Finding the pressure that gives CdPbTe2 (P3m1) the change in volume per atom we want

I searched for the pressure at which the change in volume per atom of CdPbTe2 (P3m1) is -5.47 %, give or take 0.20 %, using LDA in Quantum ESPRESSO. Only 0.5, 1, 1.5 and 2 GPa are available as settings for these runs.

First I tried 0.5 GPa and got -1.46 %. After the first result came back too high at an end of the range, the search could only go one way. 1 GPa was next in line and returned -2.87 %. A linear estimate from the last two runs gives about 1.92 GPa. Running at 2 GPa, the nearest setting available, gave -5.36 %. With that, the target of -5.47 % is met within the tolerance, and the search is done.